To find the biaxial strain in the (100) plane that brings the volume per atom of VW4Si10 (I4/mmm) to 13.35 Å³ (tolerance 0.03 Å³), we ran a series of PBE calculations in VASP. Only the settings -1, 0, +1 and +2 % are accessible in the present set of runs.

Starting from 0 %, we obtain 13.51 Å³. At this stage the result was too high. It is known that stretching a crystal usually gives it more volume, so −1 % was chosen next, giving 13.34 Å³. No further settings were tried, as this value falls within the tolerance. The search thus required two runs.